The question is which biaxial strain in the (001) plane brings the volume per atom of DyPtBi (half-Heusler) to 25.082 Å³ within 0.030 Å³. It is answered by runs with PET-OMat-S in UPET 0.3.1. The available settings are limited to -2.25, -1.5, -0.75 and 0 %.

The search begins at 0 %, which gives 25.506 Å³. So far the value is too high. It is known that stretching a crystal usually gives it more volume. This points to -0.75 % as the next setting. The result is 25.282 Å³. A straight line through the last two runs reaches the target near -1.42 %. The nearest available setting is -1.5 %, which gives 25.075 Å³. This matches the target of 25.082 Å³ within the tolerance. The search stops here.

Below is every run from this search, earliest first.

| strain (%) | volume per atom (Å³) |
|---|---|
| 0 | 25.506 |
| -0.75 | 25.282 |
| -1.5 | 25.075 |